To find which of 15 films with (110) faces reaches a minimum direct gap of 5.4 eV within 0.1 eV, we ran PBEsol calculations in the unnamed code, one candidate at a time. The mean nearest-neighbour distance of each candidate was already known from earlier calculations and is listed below.

```
candidate       crystal structure                    film  mean nearest-neighbour distance (Å)
GaN(110)              zinc blende                  14.6 Å                               1.9189
Sr2SnO4(110)                 Cmce                  10.4 Å                               2.1359
Sr2HfSiO6(110)              Fm-3m                   8.2 Å                               1.9501
BeSnP2(110)                     –  10 Å, P at the surface                               2.2321
In2Ge2O7(110)                C2/m                  10.5 Å                               1.8307
CdF2(110)                fluorite                   3.8 Å                               2.2183
CdGeAs2(110)                I-42d                   8.4 Å                               2.4597
YScInN3(110)                 I4mm                   9.4 Å                               2.2341
LaBiTe2O(110)              P4/nmm                   8.5 Å                               2.6298
BeO(110)                 P4_2/mnm                   8.2 Å                               1.5732
HfO2(110)                  P2_1/c                   3.6 Å                               1.9768
Mg2V2O7(110)                 C2/m                   5.0 Å                               1.7615
In2PN(110)                 Pmc2_1                   6.6 Å                               2.1830
InAs(110)             zinc blende                  10.8 Å                               2.6219
BeSnAs2(110)                I-42d                  15.8 Å                               2.3301
```

Among films with (110) faces, a larger mean nearest-neighbour distance had mostly gone with a smaller minimum direct gap in earlier results, and we chose candidates accordingly.

A first calculation for CdF2(110) gave 3.4 eV.

This was too low, so a crystal with a smaller mean nearest-neighbour distance came next: In2Ge2O7(110), whose mean nearest-neighbour distance is 1.8307 Å. It gave 1.9 eV.

The result of In2Ge2O7(110) moved away from the target despite its mean nearest-neighbour distance, so the rule of thumb did not hold here. We continued. Since the result was too low, we chose BeO(110), with a smaller mean nearest-neighbour distance (1.5732 Å). Its result was 5.4 eV.

The result was within the tolerance, and the search ended with this crystal.